## Screening crystals that contain tellurium by maximum zone-centre phonon frequency without LO shift

Of 11 crystals that contain tellurium, we looked for one with a maximum zone-centre phonon frequency without LO shift of 239.18 cm⁻¹ to within 8.00 cm⁻¹, calculating the maximum zone-centre phonon frequency without LO shift with WC in SIESTA 5.4.2 for one candidate at a time. Each candidate's volume per atom, taken from earlier calculations, is given in the table.

```
candidate              volume per atom (Å³)
SnTe (rock salt)                      31.76
Ga3CuP2Te2 (P-4m2)                    23.84
TiWTe8 (P422)                         28.72
NbTeF2 (P4/mmm)                       22.13
Cd3Te2Se (I4/mmm)                     25.94
FeTe2 (Pnnm)                          21.10
VCu3Te4 (P-43m)                       24.23
Zn2HgTe2Se (P3m1)                     28.90
ZrRuTe (half-Heusler)                 20.77
Ge2TeS (Pm)                           24.62
TlCuTe2 (P-4m2)                       31.63
```

In earlier results for crystals that contain tellurium, the maximum zone-centre phonon frequency without LO shift was mostly lower when the volume per atom was larger. The candidates were chosen with this in mind.

The search began with Cd3Te2Se, at 135.90 cm⁻¹. The result was below the target, so NbTeF2 came next, at a smaller volume per atom of 22.13 Å³. It gave 559.89 cm⁻¹. Following a straight line through the last two points to a volume per atom of about 25.01 Å³, we chose Ge2TeS (24.62 Å³). The result was 231.31 cm⁻¹. It met the target of 239.18 cm⁻¹, so no further crystals were examined.